The volume per atom of SrHfSb2Te2 (P4mm) depends on the biaxial strain in the (100) plane. We look for the biaxial strain in the (100) plane that gives 27.443 Å³, within 0.030 Å³. For this we run PBEsol calculations in VASP. Only a fixed set of settings is available. These are -2.25, -1.5, -0.75 and 0 %.

The first setting tried is 0 %. It yields 27.604 Å³. The result so far is too high. We know that stretching a crystal usually gives it more volume. So the next run uses -1.5 %. It gives 27.223 Å³. The last two runs give a linear estimate of about -0.63 %. The nearest available setting is -0.75 %. There we get 27.431 Å³. This result matches 27.443 Å³ within the tolerance. So the search is complete.